**Log: mean nearest-neighbour distance of Ag (bcc) as a function of pressure**

I want to find the pressure at which the mean nearest-neighbour distance of Ag (bcc) reaches 2.822 Å, within 0.004 Å, using MACE-MPA-0 calculations in MACE. My runs have to be done at one of 0, 2.5, 5, 7.5 and 10 GPa.

Run 1 at 7.5 GPa: 2.802 Å. So far the result is too low. I know that pressure usually brings the atoms closer together, so the next setting to try was 2.5 GPa. It gave 2.846 Å. A straight line through the last two runs reaches the target at about 5.2 GPa. The nearest setting available is 5 GPa, which gives 2.822 Å. That matches 2.822 Å within tolerance. Done.